# A search of crystals that contain tin for a target volume per atom

This section shows how to search a set of 11 crystals that contain tin for a volume per atom of 26.52 Å³, within 0.50 Å³. The volume per atom of each candidate is calculated in turn with LDA in CP2K 2026.2.

The table below gives the mean atomic mass of each candidate, which is known in advance.

| candidate | mean atomic mass (u) |
|---|---|
| Si3Sn2C (P3m1) | 55.6 |
| Ge5Sn (I-4m2) | 80.3 |
| Mg2Sn (antifluorite) | 55.8 |
| Si4Sn (C2/m) | 46.2 |
| Sn4TeSeS2 (P2/c) | 93.2 |
| Si4GeSn2C5 (Cm) | 40.2 |
| Si2GeSn (P31m) | 61.9 |
| SiGe4Sn3 (Fmm2) | 84.3 |
| Ge2SnTe2Se (P1) | 99.7 |
| GeSnSeS (R3m) | 75.6 |
| ZnCdSnO4 (Imma) | 51.5 |

Among crystals that contain tin, a higher mean atomic mass has mostly gone together with a larger volume per atom in earlier results. This helps us decide which candidate to try next. Our starting candidate is Si4Sn, whose volume per atom is found to be 21.85 Å³. Since the value is too low, the next candidate should have a higher mean atomic mass. We take Si2GeSn (61.9 u) and find 23.07 Å³. We are below the target, so we look for a higher mean atomic mass. The choice falls on GeSnSeS, with 75.6 u, which gives 22.34 Å³. Here the rule of thumb fails: the result for GeSnSeS is further from the target. The mean atomic mass is a useful guide, but not a complete one. We are below the target, so we look for a higher mean atomic mass. The choice falls on Sn4TeSeS2, with 93.2 u, which gives 25.46 Å³. The last two results define a straight line, which reaches the target at a mean atomic mass of approximately 99.2 u. The remaining candidate nearest to this is Ge2SnTe2Se, with 99.7 u, and it gives 26.30 Å³. Since the value lies within the tolerance, this is the crystal we set out to find. In total the search required five runs.